This section determines the thickness of a film with (100) faces at which HfSi (Pnma) has a work function of 2.642 eV, within 0.010 eV, using LDA in SIESTA 5.4.2. With PBEsol, the crystal structures had been relaxed prior to the calculations reported here. Runs are restricted to 3.4, 6.8, 10.3 and 13.7 Å, and no intermediate settings can be computed.

Starting at 3.4 Å, the calculation yields 3.011 eV. Because the opening run already used the outermost setting and came out too high, the search could move in one direction only. The next run used 10.3 Å, with the result 2.678 eV. The last step went the right way but not far enough, so the next run is at 13.7 Å, further on. It gives 2.648 eV. That is close enough to 2.642 eV, so the search stops after three runs.